At which pressure does GeO2 (rutile) have an elastic constant C13 of 174.3 GPa, within 2.0 GPa? To be answered by PET-OMAD-S calculations in UPET 0.3.1. Runs are available only at 0, 4, 8 and 12 GPa.

First run at 0 GPa gives 164.6 GPa. Result of the first run is below the target. That run already sat at the limit of the range, so the search can only move one way. 8 GPa gives 184.5 GPa. From a linear fit to the last two runs, target near 3.9 GPa. Closest setting 4 GPa gives 174.7 GPa. This is within the tolerance around the target of 174.3 GPa, so the search ends here after three runs.